## Which of the crystals that contain tin meets the band gap requirement

The goal is a band gap of 0.7 eV, within 0.1 eV, and the candidates are 9 crystals that contain tin. Calculations with G0W0@PBEsol in VASP 6.6.1 are done for one candidate at a time. Before these calculations, the structures were relaxed with PBEsol. The known mean atomic mass of all candidates is listed below.

\begin{tabular}{lrr}
\hline
candidate & structure & mean atomic mass (u) \\
\hline
SnO2 & Fd-3m & 50.24 \\
SnC & zinc blende & 65.36 \\
CaAlSnBO6 & R3 & 29.26 \\
Ge3SnO8 & P2 & 38.72 \\
KLiSnN2 & P-4m2 & 38.55 \\
CdSnO3 & R32 & 55.82 \\
Si2Ge3Sn & I-4m2 & 65.46 \\
ZrSnPb2O6 & Pmm2 & 72.03 \\
TiNiSn & half-Heusler & 75.09 \\
\hline
\end{tabular}

For crystals that contain tin, earlier results indicate that the band gap is mostly smaller where the mean atomic mass is higher. The choice of candidates follows this trend.

We start with CdSnO3, which gives 1.4 eV.

That is too high. A candidate with a higher mean atomic mass is needed, so SnC (65.36 u) comes next and gives 1.3 eV.

The result is above the target. We therefore move to a crystal with a higher mean atomic mass, namely ZrSnPb2O6 (72.03 u), which gives 3.6 eV.

Contrary to the rule of thumb, ZrSnPb2O6 moved the result further from the target. This shows that the mean atomic mass is not all that matters. We continue. Since the value is too high, the next choice is TiNiSn, with a higher mean atomic mass of 75.09 u. The result is 0.7 eV.

That value is close enough to 0.7 eV, so this crystal is the one sought, found after four runs.